So here's the problem: for GaAlP2 (P-4m2), what biaxial strain in the (110) plane gives a band gap of 1.323 eV, to within 0.020 eV? We'll work it out with optB88-vdW calculations in SIESTA 5.4.2. The set of possible runs is limited to 0, +1.2, +2.4 and +3.6 %.

We start at 0 % and get 1.587 eV.
So the opening run was at the edge of the range, and it gave too high a value. There is no room to go further out, which means every remaining candidate is on one side. We take +2.4 % next and get 1.327 eV.
That is within the tolerance, so the search ends here, after two runs.